At which strain along [100] under uniaxial stress does the uniaxial stress of KMoS2 (P-1) reach −1.36 GPa, within 0.30 GPa? We answer this with a series of PBEsol calculations in GPAW. Because the runs could be performed only at -2, -1, +1 and +2 %, the search for the wanted value is restricted to these settings.

We begin at −2 %, which yields −2.87 GPa. The value so far was too low. Because more stretching needs more tensile stress, the next run used +1 %, which gave 1.34 GPa. Drawing a straight line through the last two results places the target near −0.9 %. The run at −1 %, the nearest possible setting, gives −1.40 GPa. This lies within the tolerance, so the search ends here.